This search runs through 10 sheets that contain molybdenum one by one. It stops at an effective electron mass of 0.44 mₑ, within 0.01 mₑ. All calculations use r2SCAN+D3(BJ) in GPAW. Earlier calculations give the minimum direct gap of each candidate:

```
candidate          form  minimum direct gap (eV)
WMoS4      single layer                    1.850
MoSe2      single layer                    1.559
WMoSe4     single layer                    1.593
Mo4Se7S    single layer                    1.573
MoTeS      single layer                    1.506
W3MoS8     single layer                    1.894
W3MoTeS7   single layer                    1.765
WMoTeSe3       2 layers                    1.346
Mo2TeSe2S  single layer                    1.450
MoS2           2 layers                    1.738
```

For sheets that contain molybdenum, minimum direct gap and effective electron mass tend to move in opposite directions. Earlier results show a larger minimum direct gap mostly paired with a smaller effective electron mass. This steers the choice.

First up: Mo2TeSe2S, with a calculated effective electron mass of 0.56 mₑ. The result is too high. Next is W3MoTeS7, with a larger minimum direct gap (1.765 eV). It gives 0.38 mₑ. Too low. WMoSe4, with a smaller minimum direct gap of 1.593 eV, comes next. It yields 0.44 mₑ. This is the crystal that was looked for. The search took three runs.